The mean nearest-neighbour distance of Mo4Se5S3 (P3m1) depends on the biaxial strain in the (0001) plane. Which biaxial strain in the (0001) plane gives 2.455 Å, within 0.001 Å? PBE+D3(BJ) calculations in GPAW are used to find out. Runs are available only at -1.6, -0.8, 0, +0.8 and +1.6 %.

At 0 %, the first run gives 2.464 Å. The value so far is too high. Since stretching a crystal usually moves its atoms apart, the next setting is −1.6 %. It gives 2.454 Å. This is within the tolerance. The search ends. Exactly 2.455 Å would lie at about −1.440 %, interpolated between runs.